## Matching a target maximum zone-centre phonon frequency without LO shift within crystals of four elements

Using PET-OMAD-S in UPET, we calculate the maximum zone-centre phonon frequency without LO shift of 11 crystals of four elements one by one until one comes within 20.0 cm⁻¹ of 698.8 cm⁻¹. From previous calculations, we already know the mean nearest-neighbour distance of every candidate. They are listed below.

```
candidate	structure	mean nearest-neighbour distance (Å)
Al2GaAs2N	Imm2	2.104
InCdSbS	R3m	2.611
HfPdWSi	Pmmm	2.713
TiTa2NbGe4	I-4m2	2.579
Ga2InSbAs2	I-4m2	2.540
NbAlAgRu	F-43m	2.719
YSc3AlN5	Cm	2.163
Zn3Be2Hg3S8	P3m1	2.281
Ta4NbWC6	P3m1	2.205
ZrTiTa2Si4	Pm	2.511
Sc2AlInN4	R-3m	2.187
```

To choose among the candidates, we lean on earlier results for crystals of four elements. In those, a larger mean nearest-neighbour distance mostly came with a lower maximum zone-centre phonon frequency without LO shift.

1. First up is Ga2InSbAs2, with a maximum zone-centre phonon frequency without LO shift of 232.2 cm⁻¹.
2. That is too low, so we pick a crystal with a smaller mean nearest-neighbour distance next: Al2GaAs2N, whose mean nearest-neighbour distance is 2.104 Å. It gives 687.1 cm⁻¹.

This is close enough to the target of 698.8 cm⁻¹, so the search ends with this crystal after two runs.